It is to be found which of 9 crystals of space group Cm reaches a Debye temperature of 230.85 K to within 9.00 K. For this, PBEsol calculations in the unnamed code are run on one candidate at a time.

Values of volume per atom from earlier calculations are given below for each candidate.

| candidate | volume per atom (Å³) |
|---|---|
| Mg2ZnHgTeS3 | 24.4 |
| Mg2Cd2Se3S | 26.2 |
| AlGa3Sb3As | 27.2 |
| GaSb3P4 | 21.3 |
| Sc2GaIn2N5 | 11.4 |
| Hg4SeS3 | 26.2 |
| GeSn2TeSe3 | 26.2 |
| BaSr3CaO5 | 17.0 |
| Al3In3SbAs4P | 25.8 |

The selection is guided by a trend seen in earlier results for crystals of space group Cm: where the volume per atom is larger, the Debye temperature is mostly lower.

A first calculation was made for Hg4SeS3, giving 157.63 K.

Since the result was too low, GaSb3P4 was chosen next for its smaller volume per atom of 21.3 Å³. A value of 273.60 K was obtained.

A straight line through the last two results puts the target at a volume per atom of about 23.1 Å³. Of the remaining candidates, Mg2ZnHgTeS3 comes nearest (24.4 Å³), and it gave 231.61 K.

The result matches the target, 230.85 K, and this crystal is accepted. The search is completed after three runs.